This search aimed to find the biaxial strain in the (001) plane that brings the volume per atom of ZrHfTi2S8 (Pm) to 17.616 Å³, within 0.030 Å³. All runs used PBEsol in the unnamed code. Calculations could be set up at -3.6, -2.4, -1.2 and 0 % and at no other settings.

At 0 %, the first calculation gave 18.206 Å³. Because stretching a crystal usually gives it more volume and the last result was too high, the next setting followed directly: −1.2 %. Its run gave 17.983 Å³. Following a straight line through the last two points, the target should be reached near −3.2 %. We used −3.6 %, the nearest available setting, and obtained 17.618 Å³. The value was within the tolerance, so we stopped after three runs.